## Setting the band gap of MgSiN2 (I-42d) by thickness of a film with (110) faces

The goal is the thickness of a film with (110) faces at which MgSiN2 (I-42d) has a band gap of 3.06 eV, to within 0.03 eV. Each run uses r2SCAN in VASP. The structures were relaxed beforehand with PBE. Calculations can be done for 4.9, 6.5, 8.2 and 9.8 Å and for no other setting.

At 8.2 Å, the result is 2.95 eV. That is too low. One run does not show which way to go, so we try 6.5 Å. This gives 2.77 eV. The result moved away from the target, so we reverse and try 9.8 Å. This gives 3.06 eV. This meets the target, 3.06 eV, within the tolerance. The search took three runs.